We searched for the biaxial strain in the (001) plane that brings the mean nearest-neighbour distance of SrTa2Bi2O9 (I4/mmm) to 2.0973 Å within 0.0007 Å, calculating each setting with PET-OMAD-S in UPET. The available runs are restricted to -3, -2, -1 and 0 %, and intermediate settings were not computed.

Starting at 0 %, we obtain 2.1013 Å. The value so far is too high, and since stretching a crystal usually moves its atoms apart, the next run moved to -2 %, which gave 2.0926 Å. The last two runs, joined by a straight line, suggest roughly -0.9 %, and the nearest setting we could use, -1 %, yields 2.0969 Å. This lies within the tolerance around the target of 2.0973 Å, so the search ends after three runs.